# The effective hole mass of TiSi2GeO8 (Immm) as a function of biaxial strain in the (100) plane: locating the target

For TiSi2GeO8 (Immm), we are looking for the biaxial strain in the (100) plane that gives an effective hole mass of 1.48 mₑ within 0.01 mₑ. Each run is an r2SCAN calculation in GPAW 26.7.0. Runs are only possible at -2, -1, 0, +1 and +2 %.

The first run, at −1 %, gives 1.43 mₑ.

This falls short of the target, and a single run gives no direction, so we added a run at 0 %. The result is 1.48 mₑ.

This is close enough to the target of 1.48 mₑ, and we stop after two runs.